## Which of the crystals of three elements has the wanted degree of spin polarisation near the Fermi level

To find which of 13 crystals of three elements comes within 2 % of a degree of spin polarisation near the Fermi level of 25 %, I ran PW91 in SIESTA for one candidate at a time.

The volume per atom for each candidate, from earlier calculations:

| candidate | structure | volume per atom (Å³) |
|---|---|---|
| CoAg2Sn | Pmm2 | 17.68 |
| Co2NiIr | Pmmm | 11.97 |
| Fe2TeSe | P-3m1 | 18.44 |
| VPF | Cmmm | 14.97 |
| InCoO3 | P6_3/mmc | 11.55 |
| Nb2AlCo | F-43m | 15.60 |
| Al2CoRh | C2/m | 13.47 |
| Co2AuSn | P-6m2 | 17.11 |
| MnInO3 | P6_3/mmc | 12.14 |
| CaMnBi2 | P4/nmm | 27.69 |
| CoMoSi | half-Heusler | 14.28 |
| MgCuO2 | R-3m | 9.81 |
| Co2NiPt | P3m1 | 12.41 |

For crystals of three elements, earlier results show a lower degree of spin polarisation near the Fermi level mostly in those with a larger volume per atom. The search follows this. For Co2NiIr, the first candidate, the result is 33 %. Above the target. Al2CoRh has a larger volume per atom, 13.47 Å³, and gives 26 %. This crystal is the one being sought, so the search ends after two runs.